Matching a chosen formation energy within crystals that contain zirconium

The search covers 11 crystals that contain zirconium, looking for a formation energy of −2.54 eV/atom give or take 0.08 eV/atom. Each candidate is calculated in turn, with PBE in CP2K 2026.2.

The mean nearest-neighbour distance of every candidate is already known from earlier calculations. The values are these.

| candidate | mean nearest-neighbour distance (Å) |
|---|---|
| Zr2V2WMo (C2/m) | 2.79 |
| Zr2HfCN2 (P3m1) | 2.30 |
| Zr2Ti3N5 (Immm) | 2.16 |
| Ba2ZrTe4 (I4/mmm) | 3.02 |
| Zr3HfO8 (C2/c) | 2.06 |
| ZrCr2N3 (I4/mmm) | 2.07 |
| ZrSi (Cmcm) | 2.60 |
| ZrTi2NbN4 (Cmmm) | 2.19 |
| ZrGe (NiAs type) | 2.80 |
| ZrGeO4 (P2_1/m) | 1.86 |
| Zr2HfSi2PbO12 (C2) | 1.78 |

For crystals that contain zirconium, earlier results link a larger mean nearest-neighbour distance with a higher formation energy in most cases. That trend steers the choice of candidate.

For ZrCr2N3, the first candidate, the formation energy is −0.93 eV/atom.

Since the value is too high, ZrGeO4 is chosen for its smaller mean nearest-neighbour distance of 1.86 Å. Its result is −2.41 eV/atom.

Joining the last two points with a straight line gives a mean nearest-neighbour distance near 1.84 Å. Zr2HfSi2PbO12, with 1.78 Å, is nearest among the rest and gives −2.58 eV/atom.

This is the crystal in question, and the search ends.